One at a time, candidates from 12 crystals that contain arsenic are calculated with r2SCAN in GPAW until one shows a band gap of 0.307 eV, within 0.070 eV. The structures entering these calculations are those obtained earlier by relaxation with PBEsol.

The mean atomic mass of each candidate is already known and is listed below.

```
candidate	structure	mean atomic mass (u)
MgTiAs2S6	R3	41
In2BAs3	P3m1	78
AlIn2As3	P3m1	80
Ga2AsP	Pmn2_1	61
ScAlAsP	Pmm2	44
Ga4In2Sb4AsP	P3m1	92
Al2Ga4AsP5	Cm	47
AlGaAsP	Pm	51
CaAgAs	P-62m	74
Ga2AsP	P-4m2	61
K3Li3AsP	R3m	31
Ga2In2AsP3	Pmm2	67
```

Earlier results for crystals that contain arsenic show that those with a higher mean atomic mass mostly have a smaller band gap. This relation guides the choice among the candidates. The first candidate is MgTiAs2S6, whose band gap comes out as 1.198 eV. To bring the value down, a crystal with a higher mean atomic mass is needed. Ga2In2AsP3, with 67 u, gives 1.059 eV. Since the value is too high, Ga4In2Sb4AsP is chosen next for its higher mean atomic mass of 92 u. It yields 0.270 eV. With this result the search is complete after three runs, and this crystal is the one sought.